Calculations with MACE-MPA-0 in MACE 0.3.16 are used to determine the pressure at which the density of Co3Ru2Si10 (R-3m) equals 5.28 g/cm³, within a tolerance of 0.01 g/cm³. Each run must use one of the following settings: 0, 2.5, 5, 7.5 and 10 GPa.

We begin at 2.5 GPa and obtain 5.36 g/cm³.

It is known that pressure raises the density. With the present value too high, the search therefore continues with 0 GPa, and the result is 5.28 g/cm³. With this value the target of 5.28 g/cm³ is met within the tolerance, and the search is finished.